The aim was to find which of 13 crystals of four elements had a formation energy of −3.1138 eV/atom, within 0.0900 eV/atom. The formation energy was calculated for one candidate at a time with SevenNet-0 in SevenNet.

For each candidate, the volume per atom from earlier calculations is given here.

\begin{tabular}{lr}
\hline
candidate & volume per atom (Å³) \\
\hline
Ti2NiSe2S2 (C2/m) & 17.2 \\
ScGa3Ge2S8 (C222) & 20.4 \\
SrNb2PbO6 (I-42m) & 13.7 \\
AlGa2InO6 (Cm) & 11.5 \\
HfTi2Sn3O9 (P4mm) & 13.9 \\
Ag2Au2SeS (Amm2) & 23.1 \\
NiPt3Si3Ge (Pm) & 14.9 \\
Sc2TaNbO8 (C2) & 11.4 \\
LiAlSn2O6 (Pmm2) & 12.5 \\
SrCaRu2O6 (I-42m) & 12.2 \\
Mg2HfTiO6 (Fm-3m) & 12.4 \\
Rb3TaNb2O9 (Cm) & 14.1 \\
AlGaIn2As4 (P3m1) & 26.6 \\
\hline
\end{tabular}

For crystals of four elements, earlier results indicated that the formation energy is mostly higher where the volume per atom is larger. This was used to pick candidates.

The first calculation, for AlGa2InO6, gave a formation energy of −2.0726 eV/atom. The result was above the target, and the next candidate was chosen with a smaller volume per atom. This was Sc2TaNbO8 (11.4 Å³), which gave −3.0927 eV/atom. This crystal met the target of −3.1138 eV/atom and was therefore the one sought.